**Target minimum direct gap among crystals of space group R-3m**

This record asks which of 14 crystals of space group R-3m has a minimum direct gap of 5.11 eV, to within 0.20 eV. The minimum direct gap is calculated for one candidate at a time with WC in SIESTA 5.4.2. The table below lists the formation energy of each candidate, taken from earlier calculations.

\begin{tabular}{lr}
\hline
candidate & formation energy (eV/atom) \\
\hline
LiSbSe2 & -0.70 \\
Sr3V2O8 & -3.04 \\
K4NaCl5 & -2.12 \\
CaHgO2 & -1.88 \\
MgZrN2 & -1.73 \\
ScGaN2 & -1.30 \\
Cs2LiLuCl6 & -2.31 \\
ZrCdN2 & -1.04 \\
SiGe & 0.02 \\
Sc5Ga2N7 & -1.75 \\
Na4LiF5 & -2.82 \\
K4CdAs2 & -0.47 \\
NaBiO2 & -1.38 \\
ZrHgN2 & -0.76 \\
\hline
\end{tabular}

For crystals of space group R-3m, earlier results link a higher formation energy to a smaller minimum direct gap in most cases, so candidates were chosen with this in mind. The search begins with LiSbSe2, whose minimum direct gap comes out at 0.55 eV. As the result falls short of the target, the next candidate has a lower formation energy. Na4LiF5 (-2.82 eV/atom) yields 6.38 eV. Taking the last two results as points on a straight line places the target at a formation energy near -2.36 eV/atom. With -2.31 eV/atom, Cs2LiLuCl6 is the nearest remaining candidate. It gives 5.13 eV. That matches 5.11 eV closely enough, so the search stops after three runs.